## Dependence of the strain normal to the plane of Pd4Se3S5 (R3) on biaxial strain in the (0001) plane

A target strain normal to the plane of −0.89 % for Pd4Se3S5 (R3), within 0.20 %, is approached by varying the biaxial strain in the (0001) plane, with each run computed using PBEsol in GPAW 26.7.0. Only the settings -1.6, -0.8, +0.8 and +1.6 % were accessible to the calculations.

At +1.6 %, a value of −1.77 % is obtained. The value obtained so far was too low. Since a crystal that is stretched in a plane usually gets thinner across it, the search was moved to −0.8 %, where 0.91 % was obtained. Linear estimation based on the last two runs gives a setting of about +0.81 %. The run at +0.8 %, the closest available, results in −0.89 %. The result falls within the tolerance, and the search was terminated at this point.